**Screening crystals that contain zinc by elastic constant C12**

Among 15 crystals that contain zinc, one with an elastic constant C12 of 126 GPa, within 2 GPa, is wanted. The calculations are done with rigid-ion Morse in LAMMPS, candidate by candidate. The table below collects the mean nearest-neighbour distance of the candidates, taken from earlier calculations.

| candidate | mean nearest-neighbour distance (Å) |
|---|---|
| Mg2Zn2Ge3SnO12 (R3) | 1.9057 |
| Mg3Zn2O5 (R-3m) | 2.1014 |
| MnZnSn2O6 (R3) | 2.0279 |
| MgZn3Si2Sn2O12 (R3) | 1.8930 |
| MgZn4O5 (I-4m2) | 1.9661 |
| MnZn5O6 (P3m1) | 1.9701 |
| Mg4Zn3NiO8 (P3m1) | 1.9715 |
| Ca4ZnO5 (I4/mmm) | 2.2681 |
| ZnAl2SnO6 (P-6m2) | 1.9188 |
| Mg4ZnO5 (I4/m) | 2.1000 |
| CaZnSn2O6 (R3) | 2.0509 |
| MgZn2O3 (P3m1) | 1.9655 |
| CaZn3O4 (R-3m) | 2.1410 |
| Zn2GeSnO6 (R3) | 1.9351 |
| ZrZnO3 (R3c) | 2.0241 |

For crystals that contain zinc, a larger mean nearest-neighbour distance has mostly gone together with a lower elastic constant C12 in earlier results, and this helps us decide which candidate to try.

For ZrZnO3, the first candidate, the calculated elastic constant C12 is 114 GPa.

Too low. The next choice is Mg4Zn3NiO8, with a smaller mean nearest-neighbour distance of 1.9715 Å, and it yields 127 GPa.

That is close enough to 126 GPa, and the search among the crystals is complete.